I wanted to find the strain along [010] under uniaxial stress at which the minimum direct gap of RbAu3S2 (C2/m) reaches 1.38 eV, within 0.01 eV, using PBE calculations in VASP 6.6.1. I can only run calculations at the following settings: -2.25, -1.5, -0.75 and 0 %.

I began with a run at -1.5 %, which gave 1.42 eV. With the value too high and only one run done, I chose -2.25 % as a probe. It gave 1.38 eV. The result lies within the tolerance of the target, so no further runs are needed.